Screening crystals that contain platinum for a chosen maximum atomic spin moment

The question is which of 11 crystals that contain platinum has a maximum atomic spin moment of 3.22 μB within 0.10 μB. To answer it, we calculate the maximum atomic spin moment with PBEsol in Quantum ESPRESSO 7.5, taking the candidates one by one. Each candidate's mean nearest-neighbour distance is already available from earlier calculations, and the table below sets these values out.

| candidate | structure | mean nearest-neighbour distance (Å) |
|---|---|---|
| Fe2Ni3Pd2Pt | Pmm2 | 2.5523 |
| CoNi2Pt2 | Imm2 | 2.4518 |
| VGaPt2 | Heusler | 2.6648 |
| FePd6Pt | P4/mmm | 2.6950 |
| Co2Ni5Pt | P4/mmm | 2.4617 |
| CoNi2Pt | P2/m | 2.5421 |
| Ni2Pt | P-3m1 | 2.4849 |
| Fe2NiPt | P4/mmm | 2.5705 |
| FeNiPdPt | Pmm2 | 2.5977 |
| Mn7Pd6Pt | P4/mmm | 2.6662 |
| AlCoPt | I4mm | 2.5082 |

Our choice is guided by earlier results for crystals that contain platinum, in which a larger mean nearest-neighbour distance mostly went along with a larger maximum atomic spin moment. Our first choice is Ni2Pt, for which we obtain 0.79 μB. Since the value is too low, the search turns to a larger mean nearest-neighbour distance, choosing FePd6Pt (2.6950 Å). It gives 3.33 μB. A linear estimate from the last two results places the target near a mean nearest-neighbour distance of 2.6859 Å. Among those left, Mn7Pd6Pt comes closest with 2.6662 Å, and the calculation gives 3.86 μB. Contrary to the rule of thumb, Mn7Pd6Pt took us further from the target, which shows that the mean nearest-neighbour distance does not decide everything. The search goes on. As the last result is too high, we pick FeNiPdPt, whose mean nearest-neighbour distance of 2.5977 Å is smaller, and find 3.21 μB. With this result inside the tolerance, we have found the crystal we were looking for.